Sought: the pressure at which LiZnAs (half-Heusler) has a volume per atom of 15.36 Å³, within 0.10 Å³. Calculations with PBEsol in GPAW. Calculations can be run at 0, 4, 8, 12 and 16 GPa and at no other settings.

At 16 GPa the value is 14.24 Å³. It is known that pressure lowers the volume per atom. With the value too low, this favours 12 GPa, which gives 14.74 Å³. The last two runs, joined by a straight line, put the target near 7.0 GPa. At 8 GPa, the closest setting available: 15.33 Å³. The search is complete after three runs, as this result lies within tolerance.

All runs, in the order made:

```json
[
  {"pressure (GPa)": 16, "volume per atom (Å³)": 14.24},
  {"pressure (GPa)": 12, "volume per atom (Å³)": 14.74},
  {"pressure (GPa)": 8, "volume per atom (Å³)": 15.33}
]
```